The task is to find which of 9 crystals that contain selenium has a Fermi velocity of 2.710 ×10⁵ m/s, give or take 0.100 ×10⁵ m/s. Each candidate is calculated in turn with PBE, using FLEUR MaX-R8.1. The atomic positions and cell shapes come from an earlier relaxation with PBEsol, a different method from the one used for the values themselves. The mean atomic mass needs no new calculation, since it is known for every candidate. Here it is.

```
candidate           mean atomic mass (u)
TaPbSe2 (P-6m2)                      137
LuSe (zinc blende)                   127
AuBiSeO (R3m)                        125
TiSe (NiAs type)                      63
ZrSe (NiAs type)                      85
LuSe (rock salt)                     127
VSe (wurtzite)                        65
KVSe2 (R3m)                           62
In2Se (I4/mmm)                       103
```

For crystals that contain selenium, earlier results suggest a useful rule: where the mean atomic mass is higher, the Fermi velocity is mostly higher too. This helps decide which candidate to try.

The first candidate is LuSe (rock salt), whose Fermi velocity comes out at 8.855 ×10⁵ m/s. Too high, so we move to a lower mean atomic mass. The choice is TiSe, whose mean atomic mass is 63 u, and its result is 2.681 ×10⁵ m/s. The search stops at TiSe, whose result of 2.681 ×10⁵ m/s meets the target, after two runs.